Matching the band gap to a target across crystals that contain nitrogen

Which of 10 crystals that contain nitrogen has a band gap of 1.73 eV, within 0.10 eV? The band gap is calculated with HSE03 in the unnamed plane-wave code, one candidate at a time. All crystal structures had been relaxed with PBEsol before these calculations. The table gives the known mean atomic mass of every candidate.

| candidate | structure | mean atomic mass (u) |
|---|---|---|
| Sc2GaN3 | P-3m1 | 33.6 |
| BC2N | Pmm2 | 12.2 |
| Al4GaB7N12 | P3m1 | 17.6 |
| Ca3BN3 | P4/mmm | 24.7 |
| CrWMoN3 | R32 | 62.3 |
| ZrCrCN | P3m1 | 42.3 |
| Sc2InN3 | P-3m1 | 41.1 |
| GaInAsN | R3m | 68.4 |
| Sc3AlBN5 | Cm | 24.3 |
| Sc2AlN3 | P-3m1 | 26.5 |

The mean atomic mass serves as a guide here, since earlier results for crystals that contain nitrogen show that a higher mean atomic mass mostly comes with a smaller band gap. The calculation for Al4GaB7N12, the first candidate, yields 3.83 eV. Too high, so next comes a crystal with a higher mean atomic mass: Sc2InN3, at 41.1 u. It gives 1.68 eV. It meets the target 1.73 eV, and the search ends with this crystal.